### Crystal selection by density among crystals that contain silicon

Objective: identify which of 10 crystals that contain silicon has a density of 9.1 g/cm³, within 0.3 g/cm³. The density is calculated for one candidate at a time with PET-OMat-S in UPET. The following table gives the mean atomic mass of every candidate, which is available in advance.

| candidate | structure | mean atomic mass (u) |
|---|---|---|
| Si3Ge5 | Cm | 56 |
| Si6SnC | R3m | 37 |
| SiGePbC | I2_12_12_1 | 80 |
| SiSnC2 | P6_3mc | 43 |
| NiIr2Si6 | Immm | 68 |
| Co2PdPt3Si3 | Amm2 | 99 |
| CoPtSiGe | P2_1 | 89 |
| WSiGe | Fdd2 | 95 |
| PdPtSi | P4/nmm | 110 |
| HfSi | Cmmm | 103 |

The choice is guided by earlier results for crystals that contain silicon: in these, the density is mostly higher where the mean atomic mass is higher.

The search begins with Co2PdPt3Si3, which gives 11.9 g/cm³. To lower the result, SiGePbC is chosen, whose mean atomic mass is lower (80 u). Its value is 6.7 g/cm³. Assuming a linear relation between the last two points gives 89 u. The remaining candidate closest to this in mean atomic mass is CoPtSiGe (89 u). Its value is 10.7 g/cm³. Outcome: no match. Expected range of mean atomic mass, derived from the results so far and the search rule: 80 u to 89 u. Untried candidates within this range: none. Closest computed value: 10.7 g/cm³, for CoPtSiGe. Runs performed: three runs.